The mean nearest-neighbour distance of SiGe2C (Pmn2_1) was to be brought to 2.121 Å, within 0.007 Å, by choosing the share of Ge replaced by Sn. Each run used r2SCAN in VASP. Runs were possible only at 0, 37.5, 50, 87.5 and 100 %.

The first run, at 100 %, gave 2.239 Å. The search opened at an extreme setting. The value there exceeded the target, so the next run moved inward to 50 %, which yielded 2.144 Å. The last two results, joined by a straight line, pointed to about 38 %. The nearest setting was 37.5 %, which gave 2.126 Å. This was close enough to 2.121 Å to end the search. In total it took three runs.